The aim here is to find the biaxial strain in the (001) plane at which CaPbTe2 (P4/mmm) has a band gap of 1.01 eV, give or take 0.01 eV. Each run uses TPSS in VASP. For this, the options are 0, +0.8, +1.6 and +2.4 %, with nothing outside that list.

The search opens with a run at 0 %. The result is 1.14 eV. Run one used an extreme setting, and its value was too high. That leaves settings on one side only, and +0.8 % comes next, giving 1.11 eV. The result moved toward the target without reaching it, so +1.6 % comes next. It gives 1.05 eV. Drawing a straight line through the last two results puts the target near +2.13 %. We run the nearest available setting, +2.4 %, and get 0.99 eV. This one has no exact answer. +1.6 % and +2.4 % sit next to each other and their results enclose 1.01 eV, but both are outside the tolerance. +2.4 % gives the closest value, 0.99 eV. Drawing a straight line between the two results, the target would be reached at around +2.13 %.